For SiCO4 (I4_1md), the question is which strain along [110] under uniaxial stress gives a volume per atom of 9.486 Å³, within 0.004 Å³. Calculations with PBEsol, run in VASP 6.6.1, are used to answer it. Calculations are available only at the following settings: -2.4, -1.2, 0, +1.2 and +2.4 %.

Run one is made at 0 %. It gives 9.505 Å³.

The value so far is too high. Since stretching a crystal usually gives it more volume, the next setting to try is -1.2 %, which gives 9.484 Å³.

This is within the tolerance, so the search ends here.

An interpolation between the runs puts the exact value of 9.486 Å³ at about -1.09 %.